We want the share of S replaced by Se at which Mo2TeS3 (single layer) has a lattice parameter b of 11.325 Å, within 0.020 Å. The calculations for this are done with PET-OMAD-S in UPET. We can only run the calculations at the following settings: 0, 16.7, 66.7, 83.3 and 100 %. Values in between are not available.

The calculation at 83.3 % comes first and gives 11.394 Å. The result is too high, but a single run does not show which way to move. A second run at 100 % gives 11.459 Å. Following a straight line through the last two runs, the target should be at about 66 %. So we try 66.7 %, the nearest available setting, and get 11.326 Å. That is close enough to the target of 11.325 Å, so the search stops here after three runs.